**Density of Co2NiSi6 (P-3m1) as a function of biaxial strain in the (0001) plane**

For Co2NiSi6 (P-3m1), the biaxial strain in the (0001) plane that gives a density of 4.964 g/cm³ within 0.005 g/cm³ is determined with SevenNet-0, using SevenNet 0.13.0. Runs are possible only at the following settings: -3.6, -2.4, -1.2 and 0 %.

A value of 4.892 g/cm³ results from the initial run at 0 %. Because stretching a crystal usually lowers its density, and the value so far is too low, the search was moved to −2.4 %. A value of 4.961 g/cm³ was found. This lies within the tolerance of the target, and the search is stopped here.